Reaching a chosen band gap in SiO2 (rutile) by adjusting biaxial strain in the (001) plane

The question here concerns SiO2 (rutile): what biaxial strain in the (001) plane brings its band gap to 5.09 eV, give or take 0.02 eV? Calculations with PBEsol, carried out in VASP 6.6.1, provide the answer. Runs can be made at -0.75, 0, +0.75 and +1.5 %, but not at values in between or beyond these.

We begin at −0.75 %, where the calculation yields 5.45 eV. With the first setting at the end of the range giving a value that is too high, there is only one direction left in which to look. The search therefore continues with 0 %, which yields 5.32 eV. A linear estimate from the last two runs places the target at roughly +1.33 %, so the next run is at the nearest available setting, +1.5 %. It gives 5.08 eV. This lies within the tolerance of the target, so the search ends here.